The question is which of 8 crystals of space group Pm-3m that contain boron has a density of 4.390 g/cm³, within 0.080 g/cm³. The density is calculated with optB88-vdW in CP2K, one candidate at a time.

The candidates are listed below together with their known mean atomic masses.

<table>
<tr><th>candidate</th><th>mean atomic mass (u)</th></tr>
<tr><td>Sc3PbB</td><td>70.58</td></tr>
<tr><td>BaB6</td><td>28.88</td></tr>
<tr><td>Sc3SnB</td><td>52.88</td></tr>
<tr><td>LaB6</td><td>29.11</td></tr>
<tr><td>Sc3InB</td><td>52.10</td></tr>
<tr><td>Sc3TlB</td><td>70.01</td></tr>
<tr><td>YB6</td><td>21.97</td></tr>
<tr><td>SrB6</td><td>21.78</td></tr>
</table>

The choice was guided by earlier results for crystals of space group Pm-3m that contain boron, in which a higher mean atomic mass usually accompanied a higher density.

For Sc3InB, the first crystal calculated, the density is 4.247 g/cm³. The result lies below the target, and the search moves to a higher mean atomic mass. For Sc3SnB (52.88 u) the calculation yields 4.369 g/cm³. Its result meets the target of 4.390 g/cm³ within the tolerance, which identifies it as the crystal sought.